**Finding the biaxial strain in the (001) plane that gives TiN (rock salt) its target mean nearest-neighbour distance**

At which biaxial strain in the (001) plane does the mean nearest-neighbour distance of TiN (rock salt) hit 2.1189 Å, within 0.0050 Å? We find out by running MEAM calculations in LAMMPS. We can run the calculations at -4.5, -3, -1.5 and 0 % and at no other settings.

First up is -4.5 %, giving 2.0241 Å.

So far the result is too low. We know that stretching a crystal usually moves its atoms apart, so that points to -1.5 % as the next setting. It gives 2.0877 Å.

The straight line through the two most recent runs hits the target around 0.0 %. At 0 %, the nearest available setting, we get 2.1195 Å.

The search ends here, since this is within the tolerance. Total: three runs.

For reference, here are all the runs described above, in the order they were made:

```
strain (%)  mean nearest-neighbour distance (Å)
-4.5                                     2.0241
-1.5                                     2.0877
0                                        2.1195
```